Calculations with r2SCAN+D3(BJ) in the unnamed code are used to find the biaxial strain in the (110) plane at which the minimum optical phonon frequency of BeO (P4_2/mnm) comes to 200.09 cm⁻¹, within 0.70 cm⁻¹. For this question the available settings are 0, +1.5, +3 and +4.5 %. No other values can be computed.

A first run is made at 0 %. It gives 185.83 cm⁻¹. A result below the target from the first run, made at an extreme setting, leaves only one side of the range to explore. The search therefore moves to +1.5 %, where the value is 191.23 cm⁻¹. Drawing a straight line through the two latest points puts the target at roughly +4.0 %. At +4.5 %, the nearest available setting, the result is 200.33 cm⁻¹. The result lies within the tolerance, and the search stops here.